Using MACE 0.3.16 at the MACE-MPA-0 level, I search 14 crystals of 5 elements for a maximum zone-centre phonon frequency without LO shift of 893 cm⁻¹, with a tolerance of 10 cm⁻¹, calculating one candidate at a time.

Below, the candidates are listed with their mean atomic mass, which is already known.

```
candidate      structure  mean atomic mass (u)
KLaNbBiO6          F-43m                  57.6
LaAlSnPbO6         F-43m                  58.8
KBaNbSnO6          F-43m                  48.4
CaZrTiPbO6         F-43m                  48.2
EuHfTiPbO6         F-43m                  68.2
TiTa2NbV2C4           Pm                  65.3
NaNbSnBiO6         F-43m                  54.0
NaLiTaNbO6            R3                  40.0
BaLiLaHf3O9         P3m1                  64.2
AlGa3InAs4N           Cm                  66.5
Ti2MnAl2FePt2      P-4m2                  81.3
CaTaFePbO6         F-43m                  58.0
Ba2LaCu2BiO7        Pmm2                  66.3
BaMgZrHfO6          Pmmm                  52.7
```

For crystals of 5 elements, earlier results indicate that the maximum zone-centre phonon frequency without LO shift is mostly lower where the mean atomic mass is higher. This guides my choice.

The first candidate is CaZrTiPbO6, for which I obtain 822 cm⁻¹. Since the value is too low, the next candidate should have a lower mean atomic mass. I take NaLiTaNbO6 (40.0 u), which yields 896 cm⁻¹. This crystal matches the target of 893 cm⁻¹ within the tolerance, so it is the one I was looking for. The search took two runs.